We look among 12 crystals that contain carbon for a density of 14.03 g/cm³ within 0.30 g/cm³, calculating one candidate after another with PBEsol in VASP 6.6.1.

Known mean atomic mass of each candidate:

```
candidate   structure  mean atomic mass (u)
Ta4C3            R-3m                108.55
TaVC             P3m1                 81.30
TiHgCO           P3m1                 69.12
TaSi5Ge3C3         Cm                 47.94
HfTi2MoC4        C2/m                 52.28
SrSnCO           P3m1                 58.59
Zr2Hf2CN3        P3m1                 74.18
ZrNbCN         P4/nmm                 52.54
Zr4Al3C6     P6_3/mmc                 39.84
Hf2Ta3C5         R-3m                 95.99
MnWC2            Amm2                 65.70
VW3CN3             Cm                 82.06
```

The choice is guided by earlier results for crystals that contain carbon: a higher mean atomic mass mostly means a higher density. Ta4C3 comes first and yields 14.84 g/cm³. Above the target, so a lower mean atomic mass is needed: Hf2Ta3C5, at 95.99 u, gives 13.97 g/cm³. So this crystal is the one sought.